Question: at which pressure does the lattice parameter a of Co2PdRuGe2 (P-6m2) reach 4.1901 Å, within 0.0070 Å? Answered by calculations with PBE in Quantum ESPRESSO 7.5. The admissible settings are 0, 5, 10 and 20 GPa, and no others.

At 20 GPa, the first run gives 4.1062 Å.
It is known that pressure usually shortens the lattice parameters. With the value too low, the search moves to 10 GPa, which gives 4.1697 Å.
The linear estimate is about 6.8 GPa, and the nearest setting available is 5 GPa. It gives 4.2029 Å.
The available settings do not reach 4.1901 Å within the tolerance. The bracketing neighbours are 5 GPa and 10 GPa, and the closer of the two is 5 GPa, with 4.2029 Å. Joining the two results by a straight line, the target corresponds to about 6.9 GPa.